Tuning ZrTa4C5 (R-3m) to a target volume per atom by way of the biaxial strain in the (0001) plane

Goal: find the biaxial strain in the (0001) plane at which the volume per atom of ZrTa4C5 (R-3m) reaches 11.006 Å³, within 0.040 Å³. Calculations with PBEsol in Quantum ESPRESSO 7.5 answer this. The settings open to us are limited to -3, -1.5, 0, +1.5 and +3 %.

Run one is at 0 % and gives 11.243 Å³.

Next run: -1.5 %, chosen because the value is too high and stretching a crystal usually gives it more volume. It gives 11.033 Å³. The search ends with this run, as the result lies within the tolerance.